## Tuning the mean nearest-neighbour distance of Ga2In4As3P3 (Cm) by strain along [001] under uniaxial stress

The aim is to find the strain along [001] under uniaxial stress that brings the mean nearest-neighbour distance of Ga2In4As3P3 (Cm) to 2.4867 Å within 0.0005 Å, using PET-OMat-S calculations performed in UPET. The available runs are restricted to the settings -2, -1, 0, +1 and +2 %.

A first calculation at 0 % gives 2.4891 Å. It is known that stretching a crystal usually moves its atoms apart. With the present value too high, the appropriate next setting is −2 %, and it gives 2.4845 Å. Drawing a straight line through the two most recent results gives about −1.0 % for the target. The run at −1 %, the nearest available setting, gives 2.4867 Å. With this result the target of 2.4867 Å is met within the tolerance, and the search ends.